# Finding a crystal with a chosen effective hole mass among crystals that contain tellurium

The task is to find, among 10 crystals that contain tellurium, one with an effective hole mass of 0.62 mₑ (within 0.02 mₑ). Candidates are calculated one by one using WC in GPAW. The geometries used here had been relaxed with PBE first. From earlier calculations, we already know the minimum direct gap of every candidate. The table lists them.

| candidate | minimum direct gap (eV) |
|---|---|
| ZnCdTe2 (R3m) | 0.5 |
| Zn4Te3Se (P3m1) | 0.5 |
| Ge3TeSeS (P3m1) | 0.6 |
| Mg6Te5S (Cm) | 1.8 |
| Bi2TeS2 (I4_1md) | 1.3 |
| BiSbTe2Se (Cm) | 0.3 |
| TiTl2CdTe4 (I-42m) | 1.0 |
| Mg4Te3Se (P3m1) | 1.9 |
| Cd6Te5S (Cm) | 0.3 |
| Pb4Te3Se (P3m1) | 0.9 |

For crystals that contain tellurium, the minimum direct gap and the effective hole mass have mostly risen together in earlier results. So we pick candidates with that in mind. For Bi2TeS2, the first candidate, the calculation gives 1.50 mₑ. That is above the target. A crystal with a smaller minimum direct gap should help, so Cd6Te5S (0.3 eV) is next, giving 0.13 mₑ. By a linear estimate, the target needs a minimum direct gap of about 0.7 eV. Among the remaining crystals, Ge3TeSeS is closest at 0.6 eV. Its result is 0.29 mₑ. That is too low, so next is a crystal with a larger minimum direct gap. This is TiTl2CdTe4, at 1.0 eV, and it gives 0.62 mₑ. This is the crystal we were looking for, so the search stops here.